The task was to set the pressure so that GaIn3Se3S (P3m1) had a lattice parameter a of 3.8200 Å, within 0.0090 Å. Calculations with PBEsol+D3 in SIESTA answered it. We could run the calculations at 0, 2, 4 and 8 GPa and at no other settings.

A first run at 0 GPa came out at 3.9204 Å.

We had a value that was too high. The physics was clear: pressure usually shortens the lattice parameters. So 4 GPa came next. Its result was 3.8239 Å.

The target was 3.8200 Å, and this result fell within the tolerance. The search ended.